There are 11 crystals that contain niobium to choose from. The aim is a maximum zone-centre phonon frequency without LO shift of 643.90 cm⁻¹, within 20.00 cm⁻¹. Candidates are calculated one after the other with PBEsol in Quantum ESPRESSO. We begin with known results. Earlier calculations provide the mean nearest-neighbour distance of each candidate, as listed below.

| candidate | structure | mean nearest-neighbour distance (Å) |
|---|---|---|
| NbCo2Rh | P4/mmm | 2.596 |
| TaNbRuW | F-43m | 2.739 |
| NaNbO3 | Amm2 | 2.017 |
| NbV | CsCl type | 2.706 |
| AgNbO3 | cubic perovskite | 2.137 |
| NbAu3Te3Se | R3m | 2.595 |
| TaNbIr2 | P4/mmm | 2.779 |
| NbVCO | R3m | 2.082 |
| Sr2ScNbO6 | Pmm2 | 2.094 |
| NbAlRu2 | P4/mmm | 2.643 |
| TaNbC2 | P4/nmm | 2.211 |

For crystals that contain niobium, earlier results indicate that the mean nearest-neighbour distance and the maximum zone-centre phonon frequency without LO shift tend to move in opposite directions. This informs which candidate to try.

A first calculation, for TaNbIr2, gives a maximum zone-centre phonon frequency without LO shift of 224.66 cm⁻¹. This is too low. The next candidate should have a smaller mean nearest-neighbour distance. We take TaNbC2, with a mean nearest-neighbour distance of 2.211 Å. It gives 638.98 cm⁻¹. The search is complete after two runs. This is the crystal sought.